To find which of 11 crystals of space group P4_2/mnm reaches a band gap of 0.69 eV (within 0.10 eV), I ran PBEsol in the unnamed code on one candidate after another.

Earlier calculations give the shortest interatomic distance of each candidate, listed in the table below.

\begin{tabular}{lr}
\hline
candidate & shortest distance (Å) \\
\hline
AlN & 1.87 \\
BP & 1.94 \\
InP & 2.53 \\
Zr2N & 2.25 \\
WTe2 & 2.66 \\
GaN & 1.92 \\
ZnS & 2.29 \\
BAs & 2.04 \\
GaAs & 2.44 \\
BN & 1.53 \\
In3Ru & 2.65 \\
\hline
\end{tabular}

For crystals of space group P4_2/mnm, earlier results show that those with a larger shortest interatomic distance mostly have a smaller band gap, so I used that to guide the choice.

I began with AlN. Its band gap comes out at 3.75 eV.

This is too high, so a crystal with a larger shortest interatomic distance is next: InP, with 2.53 Å. It gives 0.71 eV.

So this crystal is the answer, after two runs.